The search asks which of 13 crystals that contain selenium has a minimum direct gap of 0.40 eV, within 0.09 eV. The minimum direct gap is calculated with PBE in CP2K 2026.2, one candidate at a time. The crystal structures used here had already been relaxed with PBEsol before these calculations were run. Before any calculation of the target property, the mean atomic mass of every candidate was already available, as listed below.

```
candidate    structure  mean atomic mass (u)
Ba2Bi2Se3O2       C2/m                 106.8
ZnSeO3            Pbca                  38.5
GeSe4C            C2/m                  66.8
Ge2SnTe2Se        P3m1                  99.7
Pb4TeSe2S         P4mm                 143.3
ZrHf3Se8          Pmm2                 104.9
Bi2SeO2         I4/mmm                 105.8
NaLiIn2Se4         I-4                  71.9
Sc4ZnCdSe8          C2                  70.7
Zn5CdSe3S3          Cm                  64.4
Cs2Pt3Se2S2       Fmm2                 119.2
Mg6TeSeS4           P3                  40.1
Mg4TeSeS2         P3m1                  46.0
```

Earlier results for crystals that contain selenium show that those with a higher mean atomic mass mostly have a smaller minimum direct gap, and this guided the choice of candidates.

A first calculation, for Ba2Bi2Se3O2, returns 1.36 eV.

That result is too high, so the next candidate is a crystal with a higher mean atomic mass: Pb4TeSe2S, whose mean atomic mass is 143.3 u. It gives 0.45 eV.

This crystal is therefore the one the search was looking for, found after two runs.